**How the biaxial strain in the (100) plane must be set to reach the wanted mean nearest-neighbour distance in K2BaSnO4 (C2/m)**

Problem: at which biaxial strain in the (100) plane does the mean nearest-neighbour distance of K2BaSnO4 (C2/m) reach 2.333 Å, to within 0.001 Å? This is answered by calculations with SevenNet-l3i5+D3(BJ) in SevenNet. Only 0, +1.2, +2.4 and +3.6 % may be used as settings for the runs.

We start at +2.4 % and obtain 2.342 Å. The value so far is too high. Since stretching a crystal usually moves its atoms apart, the next setting to try is 0 %, which gives 2.329 Å. A linear estimate from the last two runs puts the target near +0.7 %. We take the closest setting, +1.2 %, and obtain 2.336 Å. No setting meets the tolerance. The neighbouring settings 0 % and +1.2 % give results either side of the target of 2.333 Å, but neither lies close enough. The nearer is +1.2 %, with 2.336 Å, and a straight line between the two results reaches 2.333 Å at about +0.7 %.